Calculations with r2SCAN, performed in GPAW for one candidate at a time, are used to find which of 12 sheets that contain selenium has an electron affinity of 4.41 eV to within 0.05 eV. The geometries were taken from an earlier relaxation with r2SCAN+D3(BJ). Earlier calculations provide the band gap for every candidate, as given in the following table.

<table>
<tr><th>candidate</th><th>form</th><th>band gap (eV)</th></tr>
<tr><td>Sn4TeSe4S3</td><td>single layer</td><td>1.0</td></tr>
<tr><td>HfSe2</td><td>4 layers</td><td>0.9</td></tr>
<tr><td>GaSe</td><td>single layer</td><td>2.6</td></tr>
<tr><td>AlSe</td><td>4 layers</td><td>1.7</td></tr>
<tr><td>Bi2Se3</td><td>3 layers</td><td>0.7</td></tr>
<tr><td>Hf2TeSeS2</td><td>2 layers</td><td>0.3</td></tr>
<tr><td>NbSeSBr2</td><td>2 layers</td><td>1.3</td></tr>
<tr><td>SnSe2</td><td>parallel, Se over a deeper Se</td><td>1.0</td></tr>
<tr><td>BiSbTe2Se</td><td>single layer</td><td>0.9</td></tr>
<tr><td>InSe</td><td>3 layers</td><td>1.3</td></tr>
<tr><td>Pt2SnSe4S2</td><td>single layer</td><td>1.9</td></tr>
<tr><td>MoTeSe</td><td>4 layers</td><td>0.6</td></tr>
</table>

Since earlier results for sheets that contain selenium show a smaller electron affinity mostly where the band gap is larger, the candidates are chosen with this in view. The first calculation, for MoTeSe, gives 4.49 eV. This is too high, so a crystal with a larger band gap is taken next. The choice is Bi2Se3, with a band gap of 0.7 eV, and it gives 5.04 eV. For Bi2Se3 the result departs from the target rather than approaching it. The band gap therefore cannot be the sole guide, and further candidates are examined. As the result exceeds the target, the next candidate should have a larger band gap. NbSeSBr2, at 1.3 eV, is chosen and yields 4.39 eV. This crystal therefore meets the target of 4.41 eV, and the search concludes after three runs.